## Matching a wanted Debye temperature within crystals that contain tellurium

The goal is a crystal with a Debye temperature of 138 K. A deviation of up to 7 K is accepted. There are 14 crystals that contain tellurium to choose from. We calculate them one by one with PET-OMat-S in UPET.

The mean atomic mass of each candidate is already known. The table lists it.

| candidate | structure | mean atomic mass (u) |
|---|---|---|
| Pb3TeSeS | P3m1 | 143 |
| Mg5TeS4 | I-4m2 | 38 |
| HgTe | P3_221 | 164 |
| Fe2TeSe | P-6m2 | 80 |
| Zn4Be2TeSe3S2 | Cm | 59 |
| Y2Pd2SiTe | R3m | 91 |
| B2TeS2 | I4_1md | 43 |
| Mg3Cd3Te5Se | Cm | 94 |
| NiCuTeSe | R3m | 82 |
| Pb2TeSe | R-3m | 155 |
| ZnCo2Te4 | spinel | 99 |
| Zn2Cd3TeS4 | I-4m2 | 72 |
| Mn3CdTe4 | P-43m | 98 |
| Sn4Te2SeS | P2/m | 105 |

The choice follows a trend seen in earlier results for crystals that contain tellurium. Those with a higher mean atomic mass mostly have a lower Debye temperature.

First comes Mg5TeS4. Its result is 301 K.

Too high. The next candidate should have a higher mean atomic mass. Sn4Te2SeS, at 105 u, gives 208 K.

The last two results define a straight line. It meets the target at a mean atomic mass of about 155 u. Pb2TeSe, at 155 u, is nearest among those left. It yields 162 K.

The value exceeds the target. A higher mean atomic mass is called for. HgTe (P3_221) has 164 u and gives 103 K.

The search ended without a match. The results so far and the search rule place the wanted crystal at a mean atomic mass between 155 u and 164 u. No untried candidate falls in that range. The closest result was that of Pb2TeSe, at 162 K.